### Finding the pressure at which ZrHf3N2 (Amm2) reaches a target mean nearest-neighbour distance

This section seeks the pressure that brings the mean nearest-neighbour distance of ZrHf3N2 (Amm2) to 2.21 Å, within 0.01 Å. The calculations are done with r2SCAN in VASP. Only the settings 0, 5, 10, 15 and 20 GPa were available for the runs.

The first run, at 20 GPa, gives 2.16 Å. It is known that pressure usually brings the atoms closer together. With the present value too low, the next run therefore uses 10 GPa, which yields 2.19 Å. The last two runs, joined by a straight line, place the target at about 3.3 GPa. At 5 GPa, the nearest setting to that, the result is 2.21 Å. The run at 5 GPa, with 2.21 Å, meets the target of 2.21 Å. In all, three runs were needed.